### Which of the crystals that contain zinc has the wanted band gap?

Question: which of these 9 crystals that contain zinc reaches a band gap of 5.550 eV, within 0.070 eV? We answer it with r2SCAN in GPAW, one candidate per run.

The table below shows the formation energy for each candidate. These values come from earlier calculations.

```
candidate          formation energy (eV/atom)
ZnBeTeS (R3m)                          −0.614
ZnBePb2As4 (P1)                        −0.110
HgZnTe2 (P4/mmm)                       −0.124
Zn2PF (P-6m2)                          −1.018
ZnCd3S4 (P3m1)                         −0.841
MgZn2Hg2S5 (Imm2)                      −0.825
ZnAu2SnS4 (I-4)                        −0.338
ZnBe2Cl6 (C222)                        −1.432
Cu2ZnSnS4 (I-42m)                      −0.594
```

Earlier results for crystals that contain zinc show a pattern. Those with a higher formation energy mostly have a smaller band gap. This guides our choice. The search begins with ZnCd3S4, which gives 1.643 eV. The value is below the target. So the next crystal should have a lower formation energy. ZnBe2Cl6 has −1.432 eV/atom, and it gives 5.502 eV. This value is close enough to 5.550 eV. We have found our crystal.